The aim is to find the pressure at which HfV4Se5S5 (P3m1) has a maximum atomic spin moment of 0.51 μB, to within 0.02 μB. Calculations use vdW-DF-cx in SIESTA. The crystal structures had been relaxed with PBE+D3(BJ) before these calculations. Only the settings 0, 1, 2 and 4 GPa can be computed, and the search is restricted to them.

The search begins at 0 GPa, which gives 0.94 μB. Run one was made at the edge of the available settings. Its value was too high, which leaves settings on one side only. Setting 2 GPa comes next and gives 0.71 μB. The straight line through the last two results meets the target at roughly 3.7 GPa. Running at the nearest setting, 4 GPa, gives 0.50 μB. The result is close enough to 0.51 μB, and no further runs are needed.